Calculations with G0W0@PBEsol in VASP are used to find the biaxial strain in the (0001) plane at which the band gap of SiC (P6_3mc) comes to 2.85 eV, within 0.02 eV. The atomic positions and cell shapes were taken from PBEsol relaxations done beforehand. The available runs cover -4.5, -3, -1.5 and 0 % and nothing in between.

The search opens at 0 %, where the result is 3.13 eV.
An extreme setting was tried first, and the result was too high. The settings on the far side of it do not exist, so the search turns to -3 %. This run gives 2.86 eV.
With the target reached within the tolerance, no further runs are needed. In total the search took two runs.